### Finding the strain along [0001] under uniaxial stress that gives Bi2Te3 (R-3m) a target effective hole mass

This workflow looks for the strain along [0001] under uniaxial stress that brings the effective hole mass of Bi2Te3 (R-3m) to 0.214 mₑ, with a tolerance of 0.004 mₑ. The calculations use r2SCAN+D3(BJ) in the unnamed code. Runs are available only at the following settings: 0, +0.8, +1.6 and +2.4 %.

A first run is made at +0.8 %. It gives 0.187 mₑ. The value so far is too low, but one run gives no direction. A second run at +2.4 % gives 0.254 mₑ.

A linear estimate from the last two results places the target near +1.44 %. The next run is therefore at +1.6 %, the closest setting available, and it gives 0.216 mₑ. This result is within the tolerance, so the search ends here.

The runs discussed so far appear below, listed in the order in which they were made.

```
strain (%),hole mass (mₑ)
0.8,0.187
2.4,0.254
1.6,0.216
```